### Searching crystals of space group P6_3/mmc for a wanted elastic constant C13

Which of these 11 crystals of space group P6_3/mmc has an elastic constant C13 of 151.0 GPa, within 5.0 GPa? We calculate the elastic constant C13 for one candidate at a time, using PBEsol in the unnamed code. Each candidate's volume per atom is known from earlier calculations, as shown in this table:

| candidate | volume per atom (Å³) |
|---|---|
| Mg2PtSn | 19.33 |
| Rb3Mo2Cl9 | 26.96 |
| NbPt3 | 15.39 |
| MnAl2Si | 13.54 |
| Zr2HfC | 17.90 |
| LiTi2 | 15.78 |
| PaPt3 | 17.58 |
| ZrHfN2 | 11.62 |
| Hf2InN | 16.41 |
| GaInSe3 | 24.57 |
| Ta2Al3Ir | 15.12 |

To choose well, we use what earlier results show for crystals of space group P6_3/mmc, namely that a larger volume per atom mostly comes with a lower elastic constant C13.

The first candidate is Mg2PtSn, which gives 26.6 GPa. That is too low, so next we try a crystal with a smaller volume per atom: ZrHfN2, whose volume per atom is 11.62 Å³. It gives 151.9 GPa. So this is the crystal we were looking for, and the search stops here after two runs.